Screening of crystals of space group R3m that contain sulfur for a prescribed minimum direct gap

This search determines which of 9 crystals of space group R3m that contain sulfur reaches a minimum direct gap of 1.584 eV within 0.050 eV. The minimum direct gap is obtained with mBJ in VASP 6.6.1, for one candidate per run. Atomic positions and cell parameters were taken from a preceding PBE relaxation.

Candidates and their known mean atomic mass:

```
candidate   mean atomic mass (u)
Zn5Se2S3                   58.10
LiBS2                      20.47
Zn4TeSeS2                  66.53
Mg2Hg3SeS4                 85.76
Zn5Cd2SeS6                 58.79
Mg2Zn3SeS4                 45.20
AgGaS2                     60.43
CdZnS2                     60.48
Be2Cd3S5                   51.56
```

Earlier results for crystals of space group R3m that contain sulfur show that those with a higher mean atomic mass mostly have a smaller minimum direct gap. This guides the choice of candidates.

1. Starting with Mg2Zn3SeS4, the calculation yields a minimum direct gap of 3.313 eV.
2. The value is too high. Mg2Hg3SeS4, with its higher mean atomic mass of 85.76 u, is calculated next and yields 1.346 eV.
3. To raise the result, Zn4TeSeS2 is chosen, whose mean atomic mass is lower (66.53 u). Its value is 1.580 eV.

This crystal is the one sought, and the search ends.